Which of 10 crystals that contain lithium has a minimum direct gap of 1.124 eV within 0.100 eV? Candidates are calculated one after the other with PBE in VASP 6.6.1. Geometry relaxation had been carried out with PBEsol and was not repeated here.

The mean atomic mass of each candidate is already known and is listed below.

| candidate | structure | mean atomic mass (u) |
|---|---|---|
| LiAsF6 | R-3 | 24.5 |
| LiNbS3 | C2/m | 39.2 |
| LiAgSe3C | Cc | 60.6 |
| Li8GeO6 | P6_3cm | 14.9 |
| Li4Hg2SiGeO8 | Pm | 41.1 |
| Li2TaNbO6 | P4/m | 38.4 |
| CsLiGe2 | Imm2 | 71.3 |
| NaLiNb2O6 | R3 | 31.2 |
| LiMg6GaO8 | P4/mmm | 21.9 |
| LiNbO3 | C2/m | 29.6 |

The selection uses a trend from earlier results for crystals that contain lithium: where the mean atomic mass is higher, the minimum direct gap is mostly smaller.

1. For LiAsF6, the first candidate, the calculated minimum direct gap is 5.096 eV.
2. Too high. Moving to a higher mean atomic mass, the next run is CsLiGe2 (mean atomic mass 71.3 u), with a result of 0.545 eV.
3. From a straight line through the two most recent results, the target lies at a mean atomic mass of about 65.3 u. The next run is therefore LiAgSe3C (mean atomic mass 60.6 u), giving 1.253 eV.

The search ends without a match. Based on the results so far and the selection rule, the wanted crystal should have a mean atomic mass between 60.6 u and 71.3 u, but none of the remaining candidates falls in that range. The closest result was that of LiAgSe3C, at 1.253 eV.